# Finding the biaxial strain in the (0001) plane at which W2Se3S (P3m1) reaches a given volume per atom

At which biaxial strain in the (0001) plane does the volume per atom of W2Se3S (P3m1) come to 18.06 Å³, to within 0.04 Å³? We answer this question with GFN1-xTB calculations in tblite 0.8.0. The admissible settings for a run are -0.75, 0, +0.75 and +1.5 %. No other values can be treated.

At +1.5 %, the initial run gives 18.79 Å³.

As the value found so far is too high and stretching a crystal usually gives it more volume, the search continues with +0.75 %. The result at this setting is 18.56 Å³.

A linear estimate from the last two results places the target near -0.88 %. We therefore run at -0.75 %, the nearest setting available, and obtain 18.08 Å³.

The result therefore meets the target within the tolerance. In total, three runs were needed.

The runs described above are collected in the following table, in the order in which they were carried out.

```
strain (%),volume per atom (Å³)
1.5,18.79
0.75,18.56
-0.75,18.08
```